This search asks at which shear strain between [001] and [010] the mean nearest-neighbour distance of InCu3Ag2Sn2 (Pm) reaches 2.635 Å, within 0.001 Å. r2SCAN calculations in VASP answer it. The data set contains runs at 0, +1.5, +3 and +4.5 % only.

A first run at 0 % returns 2.650 Å. A value that is too high at the outermost setting leaves only one direction open. The search therefore tries +1.5 % next and obtains 2.646 Å. A linear estimate from the last two runs puts the target near +5.6 %. We run at +4.5 %, the closest setting available, and obtain 2.635 Å. This lies within the tolerance, so the search stops.